The question was at which biaxial strain in the (001) plane the strain normal to the plane of K2Te (antifluorite) would reach -0.623 %, within 0.100 %, and we answered it with PBE calculations in SIESTA. Only the settings -2, -1, +1 and +2 % are admissible for the calculations.

At -1 %, the starting point, the calculation gave 0.715 %. Since a crystal that is stretched in a plane usually gets thinner across it, and our value was too high, we went to +2 % next. It came out at -1.258 %. The linear estimate from the last two runs put the target at about +1.0 %, so we went to +1 %, the nearest available setting. That gave -0.602 %. This result was close enough to the target of -0.623 %, and the search ended after three runs.